The share of S replaced by Se at which the mean nearest-neighbour distance of Li2S (antifluorite) reaches 2.48 Å, within 0.01 Å, was sought by calculations at the r2SCAN level with GPAW. For this search, computations are limited to the settings 0, 25, 50, 75 and 100 %.

The first run, at 100 %, gave 2.60 Å. A value above the target was obtained in the first run, which used a setting at one end of the range. The search is therefore continued on the one remaining side, with 50 %. The result is 2.52 Å. Drawing a straight line through the last two points yields about 25 % for the target. The next run was therefore performed at 25 %, giving 2.50 Å. The last step went in the right direction but not far enough. The next run was therefore made further on, at 0 %, and gave 2.48 Å. The tolerance is met, and the search is concluded with four runs in total.